### Identifying, among crystals that contain oxygen, a crystal with a given minimum direct gap

The question is which of 10 crystals that contain oxygen has a minimum direct gap of 1.7 eV, within 0.1 eV. The minimum direct gap is calculated with revPBE+D3(BJ) in CP2K, one candidate at a time.

The table below lists the candidates together with their mean nearest-neighbour distance, taken from earlier calculations.

| candidate | mean nearest-neighbour distance (Å) |
|---|---|
| CO2 (I-42d) | 1.41 |
| BaPbO2 (Pma2) | 2.37 |
| SrPbO2 (Pma2) | 2.39 |
| Mg2As2O7 (C2/m) | 1.78 |
| KSrCO3F (P-6m2) | 1.85 |
| KNO2 (Cm) | 1.67 |
| CaPbO2 (Pmma) | 2.38 |
| Al2GaInO6 (R3) | 1.91 |
| Si2GeSnO8 (Pmmm) | 1.83 |
| Zn3N2O8 (P2_1/c) | 1.54 |

For crystals that contain oxygen, earlier calculations indicate that the minimum direct gap is mostly smaller where the mean nearest-neighbour distance is larger. The search made use of this.

1. For Si2GeSnO8, the first crystal calculated, the minimum direct gap is 2.1 eV.
2. The result lies above the target, and the search moves to a larger mean nearest-neighbour distance. For Al2GaInO6 (1.91 Å) the calculation yields 3.3 eV.
3. The outcome for Al2GaInO6 runs counter to the expected trend, so the mean nearest-neighbour distance cannot be the sole guide. Since the value exceeds the target, the next candidate is BaPbO2, whose mean nearest-neighbour distance is larger at 2.37 Å. Its result is 1.7 eV.

This crystal is therefore the one that was sought, and the search ended there.